## Screening films that contain arsenic for a target ionisation energy

Calculations with PBE in VASP are carried out on 14 films that contain arsenic, one at a time, to find one with an ionisation energy of 4.91 eV, within 0.02 eV. The band gap of each candidate is known from earlier calculations and is listed below.

| candidate | crystal structure | film | band gap (eV) |
|---|---|---|---|
| Al2Ga3As5(100) | Imm2 | 8.1 Å | 1.1 |
| Ga2BAs3(100) | Imm2 | 7.6 Å | 0.6 |
| Al4InAs2P3(11-20) | R3m | 8.0 Å | 1.3 |
| Al5GaAs6(10-10) | P31m | 18.2 Å | 1.3 |
| ZnAs(010) | Pbca | 7.3 Å | 1.1 |
| Al2GaAs3(010) | Imm2 | 12.2 Å | 1.1 |
| Al5As2P3(100) | Imm2 | 4.0 Å | 2.2 |
| Al4As3F3(010) | Cm | 5.9 Å | 1.2 |
| Ga2InAs2P(11-20) | P3m1 | 8.2 Å | 1.1 |
| GaInAsP(11-20) | P3m1 | 6.2 Å | 1.1 |
| Ga4AsP2N(100) | – | 8 Å, N at the surface | 1.3 |
| GaCuAsBr(11-20) | R3m | 8.1 Å | 1.3 |
| Ga5As3P2(110) | – | 10 Å, P at the surface | 0.9 |
| Al3AsP2(11-20) | P3m1 | 5.9 Å | 0.4 |

Previous calculations on films that contain arsenic show a tendency for the ionisation energy to be higher when the band gap is larger. This tendency informs the choice of the next candidate.

The search begins with Al2Ga3As5(100). Its ionisation energy is calculated to be 5.12 eV.

The target has been exceeded, which calls for a smaller band gap. The next candidate is Ga5As3P2(110), with 0.9 eV, and the result is 5.10 eV.

Since the result exceeds the target, the next candidate should have a smaller band gap. Ga2BAs3(100), at 0.6 eV, is selected and yields 4.91 eV.

Ga2BAs3(100) meets the target with 4.91 eV, after three runs.